### Selection by density of states near the Fermi level within a set of films with (001) faces

We look for a crystal among 9 films with (001) faces whose density of states near the Fermi level is 0.327 states/eV per atom, to within 0.030 states/eV per atom. Each candidate is calculated in turn, using PBE in GPAW. Earlier calculations give the mean nearest-neighbour distance for every candidate. The following table lists them.

```
candidate      crystal structure                     film  mean nearest-neighbour distance (Å)
V4GaS8(001)                F-43m                   14.6 Å                                2.307
Al(001)                      fcc                    8.1 Å                                2.858
Zr2Si3Ge(001)               C2/m                    7.4 Å                                2.560
HfWMoSi6(001)                  –  10 Å, Hf at the surface                                2.565
ZrNbC2(001)                    –   9 Å, Nb at the surface                                2.178
Au2Mo3(001)                    –   8 Å, Au at the surface                                2.765
MnGaGe(001)               P4/nmm                   17.6 Å                                2.579
Pt(001)                      fcc                    4.0 Å                                2.742
Ta4C5(001)                  I4/m                    6.6 Å                                2.132
```

Within films with (001) faces, the mean nearest-neighbour distances and densities of states near the Fermi level from earlier results mostly rise together. A larger mean nearest-neighbour distance thus points to a higher density of states near the Fermi level. This guides which candidate is tried next.

Candidate one is Pt(001). Its calculated density of states near the Fermi level is 1.955 states/eV per atom. This is too high. A crystal with a smaller mean nearest-neighbour distance is next: Ta4C5(001), with 2.132 Å. It gives 0.298 states/eV per atom. This crystal fulfils the target of 0.327 states/eV per atom. The search is complete.